## Solution: choosing among crystals of space group Imm2 by maximum zone-centre phonon frequency without LO shift

Here the candidates are 12 crystals of space group Imm2, and the target is a maximum zone-centre phonon frequency without LO shift of 627 cm⁻¹ within 20 cm⁻¹. We compute it with PET-OMat-S in UPET for one crystal at a time.

From earlier calculations we have the following values of volume per atom for the candidates.

| candidate | volume per atom (Å³) |
|---|---|
| Ta5VC3N3 | 11.600 |
| Co3NiCu | 11.024 |
| MgZnHgTe3 | 33.552 |
| ZnHg2SeS2 | 25.704 |
| TaNbFe2O8 | 11.558 |
| MnCoRu2 | 12.850 |
| ZrHf2CN2 | 12.133 |
| Ta2Mo2Si7Ge | 14.373 |
| HfVN2 | 10.340 |
| Si4GeSnC4 | 13.309 |
| AlGa2As2N | 18.686 |
| Sn3TeSeS | 28.790 |

Among crystals of space group Imm2, a larger volume per atom has so far mostly gone with a lower maximum zone-centre phonon frequency without LO shift. This guides the choice of the next candidate.

The first candidate is Sn3TeSeS, and its maximum zone-centre phonon frequency without LO shift comes out as 163 cm⁻¹. The result is below target, so MnCoRu2, with a smaller volume per atom of 12.850 Å³, is next. It gives 269 cm⁻¹. With the value too low, the next choice is HfVN2, which has a smaller volume per atom of 10.340 Å³ and gives 632 cm⁻¹. That makes it the crystal we set out to find.